For 11 crystals of two elements, the question is which one has a band gap of 4.173 eV, give or take 0.200 eV. The band gap of each candidate is calculated in turn with LDA in Elk 10.4.9. The geometries come from an earlier relaxation with r2SCAN+D3(BJ).

The following table lists the known mean atomic mass of each candidate.

```
candidate    structure  mean atomic mass (u)
LiCl         CsCl type                 21.20
YCl        zinc blende                 62.18
RuSe2             Pa-3                 86.34
HfS2          P6_3/mmc                 80.87
RuSe2         P6_3/mmc                 86.34
SnTe2           P6_3mc                124.64
GeC           P6_3/mmc                 42.32
SiSe2        CdI2 type                 62.01
TiS2         CdI2 type                 37.33
LiCl       zinc blende                 21.20
BaS2              Cmmm                 67.15
```

The choice of candidates follows a pattern seen in earlier results for crystals of two elements: a higher mean atomic mass mostly comes with a smaller band gap.

The first candidate is TiS2, and its band gap comes out as 0.000 eV. Since the value is below the target, a candidate with a lower mean atomic mass is chosen: LiCl (CsCl type), at 21.20 u. Its result is 4.307 eV. This is the crystal that was looked for, so the search ends here.